Locating the biaxial strain in the (11-20) plane at which Zn3CdHgS5 (R3m) attains a required mean nearest-neighbour distance

This section describes a search for the biaxial strain in the (11-20) plane at which the calculated mean nearest-neighbour distance of Zn3CdHgS5 (R3m) equals 2.364 Å within 0.001 Å. All runs used PBEsol as implemented in VASP 6.6.1. Runs are available at -2.25, -1.5, -0.75 and 0 % and at no other settings.

We began at 0 %, which yields 2.372 Å.

Because stretching a crystal usually moves its atoms apart, a result that is too high points towards -1.5 %. The calculation at that setting gives 2.358 Å.

From the last two runs, a linear estimate puts the target at approximately -0.86 %. At -0.75 %, the closest available setting, the value is 2.365 Å.

This lies within the tolerance, and the search ends here.